We look for a maximum zone-centre phonon frequency without LO shift of 258 cm⁻¹, within 30 cm⁻¹, among 17 crystals of three elements. The candidates are calculated one after the other with PBE, run in VASP.

The mean nearest-neighbour distance of each candidate has been calculated before. These results are collected below.

| candidate | structure | mean nearest-neighbour distance (Å) |
|---|---|---|
| PbZrO3 | Amm2 | 2.11 |
| Zn3CdO4 | P3m1 | 2.02 |
| TaNiSi | half-Heusler | 2.45 |
| Sc4GaIn | P-6m2 | 2.92 |
| ScAgO2 | P6_3/mmc | 2.10 |
| ZnAl2S4 | spinel | 2.37 |
| Na3PSe4 | I-43m | 2.53 |
| SiAs2O7 | P6_3/m | 1.72 |
| Zr3MoN4 | P-6m2 | 2.24 |
| RbNaF2 | R-3m | 2.55 |
| PH4F | P6_3mc | 1.49 |
| Hf2In2O7 | C2/m | 2.00 |
| Al3BAs4 | P-4m2 | 2.37 |
| NbRuO4 | Cmmm | 2.01 |
| TaWC2 | P4/mmm | 2.21 |
| YAlO3 | cubic perovskite | 2.01 |
| ScAl7N8 | Pm | 1.91 |

Among crystals of three elements, a larger mean nearest-neighbour distance has mostly gone with a lower maximum zone-centre phonon frequency without LO shift in earlier results. This helps us decide which candidate to try. The search opens with SiAs2O7, whose maximum zone-centre phonon frequency without LO shift turns out to be 1036 cm⁻¹. We are above the target, so the next crystal should have a larger mean nearest-neighbour distance. ZnAl2S4 fits, with 2.37 Å, and gives 427 cm⁻¹. From the last two points, a straight line gives a mean nearest-neighbour distance of about 2.55 Å for the target. We pick RbNaF2, whose mean nearest-neighbour distance of 2.55 Å is nearest, and obtain 267 cm⁻¹. That value is near enough to the target, and we stop here with this crystal.